Our search covers 9 films that contain gold. The target is a work function of 4.00 eV with a tolerance of 0.03 eV. Each step is one calculation with PBE in the unnamed code. We start from values found in earlier calculations. The following table gives the mean nearest-neighbour distance for each candidate.

| candidate | crystal structure | film | mean nearest-neighbour distance (Å) |
|---|---|---|---|
| AuPtGe4Sn4(010) | – | 12 Å, Ge at the surface | 2.760 |
| MgAlAu2(10-10) | P6_3/mmc | 3.8 Å | 2.688 |
| AgAuPdSn(11-20) | – | 8 Å, Ag at the surface | 2.759 |
| InAuPdSn(11-20) | – | 8 Å, In at the surface | 2.744 |
| Zr2Au(100) | I4/mmm | 8.3 Å | 2.941 |
| AuPdSnPb(11-20) | – | 8 Å, Pb at the surface | 2.770 |
| In4AuPdSn4(010) | – | 12 Å, In at the surface | 2.837 |
| CoAu(110) | P4/mmm | 3.9 Å | 2.488 |
| AuPtSn8(010) | – | 12 Å, Sn at the surface | 2.816 |

Earlier results for films that contain gold show that those with a larger mean nearest-neighbour distance mostly have a smaller work function. We use this to guide the choice.

We begin with AuPdSnPb(11-20). Its work function comes out as 4.08 eV.

Too high. To bring the value down, we move to a larger mean nearest-neighbour distance. The next candidate is AuPtSn8(010) with 2.816 Å, and it gives 4.02 eV.

That value is near enough to the target, and we stop here with this crystal.